**Which of the crystals of space group P-4m2 has the wanted maximum zone-centre phonon frequency without LO shift**

Sought is a crystal among 11 crystals of space group P-4m2 whose maximum zone-centre phonon frequency without LO shift lies within 10 cm⁻¹ of 652 cm⁻¹. Calculations use PBEsol in VASP 6.6.1, one candidate after another.

Given data: the bulk modulus of every candidate, taken from earlier calculations.

```
candidate  bulk modulus (GPa)
TiAlN2                  200.2
InAgSe2                  54.5
KTiCuN2                  80.5
Al3BSb4                  61.5
Hg4Te3Se                 43.9
CdHgS2                   60.9
CuInS2                   75.3
Cd2TeS                   50.1
NaTiCuN2                 82.8
AlGa3P4                  85.3
Si5Sn3                   67.9
```

For crystals of space group P-4m2, earlier results suggest that a higher bulk modulus mostly comes with a higher maximum zone-centre phonon frequency without LO shift. The candidates are picked with this in mind.

1. First comes Si5Sn3. Its maximum zone-centre phonon frequency without LO shift is 424 cm⁻¹.
2. That is too low, so a crystal with a higher bulk modulus comes next: AlGa3P4, with a bulk modulus of 85.3 GPa. It gives 451 cm⁻¹.
3. To bring the value up, TiAlN2 is taken next, since its bulk modulus is higher (200.2 GPa). The result is 658 cm⁻¹.

Since this result meets the target within the tolerance, this crystal is the answer.